**Reaching a target mean nearest-neighbour distance in WMoSi4 (C2/m) by adjusting the biaxial strain in the (001) plane**

The target is a mean nearest-neighbour distance of 2.627 Å for WMoSi4 (C2/m), with a tolerance of 0.001 Å. Runs with PBE in VASP are made at different values of the biaxial strain in the (001) plane until it is met. No settings other than 0, +0.75, +1.5 and +2.25 % can be run.

At +0.75 %, the first calculation gives 2.618 Å. So far the value is too low. The relevant fact is that stretching a crystal usually moves its atoms apart. Accordingly, +2.25 % is tried next. Its result is 2.634 Å.

A linear estimate based on the two most recent runs gives about +1.59 %. The nearest setting available is +1.5 %, and the result there is 2.627 Å. This lies within the tolerance of the target, and the search ends.